This section finds the biaxial strain in the (001) plane at which the density of MnNi3O4 (P2/m) comes to 6.598 g/cm³, within 0.010 g/cm³, using calculations with PBEsol in the unnamed code. Calculations are available only at -1, 0, +1 and +2 %.

Starting at +1 %, the result is 6.668 g/cm³. The value found up to this point is too high. Stretching a crystal usually lowers its density, so the search moves to +2 %, where the result is 6.591 g/cm³. The result is within the tolerance, and with that the search is complete after two runs. By interpolation between the runs, the setting for exactly 6.598 g/cm³ is about +1.91 %.